# Picking out one of the crystals of space group P-6m2 by its elastic constant C44

The task: find, among 12 crystals of space group P-6m2, a crystal whose elastic constant C44 is 194 GPa, within 5 GPa. Each candidate gets its own PBEsol calculation in the unnamed code. Earlier calculations give the mean nearest-neighbour distance of each candidate:

| candidate | mean nearest-neighbour distance (Å) |
|---|---|
| In2Ni3Ag | 2.568 |
| Y2Sc2Si3 | 2.622 |
| Ta2NbCN2 | 2.216 |
| InCu2Sn | 2.584 |
| NbRuMoC | 2.268 |
| Cu6PtRh | 2.555 |
| CaLiGa | 2.908 |
| Zr2W3N5 | 2.181 |
| Sr2Au2AsP | 2.774 |
| Mg2TeSe | 2.823 |
| InAg2Au | 2.870 |
| AlRuWC | 2.229 |

The choice follows a trend seen in earlier results for crystals of space group P-6m2. Those with a larger mean nearest-neighbour distance mostly have a lower elastic constant C44. We begin the search with Y2Sc2Si3 and obtain 25 GPa. The result falls short, so we pick Ta2NbCN2, whose mean nearest-neighbour distance is smaller at 2.216 Å. We obtain 194 GPa. This is the crystal we are looking for, so the search stops here.